Tuning the lattice parameter c of GaInP2 (Cm) through the pressure

Which pressure puts the lattice parameter c of GaInP2 (Cm) at 6.882 Å, allowing 0.003 Å either way? Runs with PET-OMAD-S in UPET 0.3.1 provide the answer. Runs were possible at a fixed set of values, namely 0, 0.5, 1, 1.5 and 2 GPa.

The first run, at 0 GPa, gives 6.904 Å. A known effect guides the next step: pressure usually shortens the lattice parameters. The value so far is too high. So the search moves to 1 GPa. That run gives 6.872 Å.

The last two runs define a straight line. It hits the target at roughly 0.69 GPa. At 0.5 GPa, the nearest setting, the value is 6.888 Å. The search stops here with no setting that fits. Neighbouring settings 0.5 GPa and 1 GPa give results on either side of 6.882 Å. Neither is within the tolerance. Setting 0.5 GPa comes closest, with 6.888 Å. Linear interpolation puts the target at around 0.69 GPa.

The table below lists every run described above, in the order in which it was made.

```json
[
  {"pressure (GPa)": 0, "c (Å)": 6.904},
  {"pressure (GPa)": 1, "c (Å)": 6.872},
  {"pressure (GPa)": 0.5, "c (Å)": 6.888}
]
```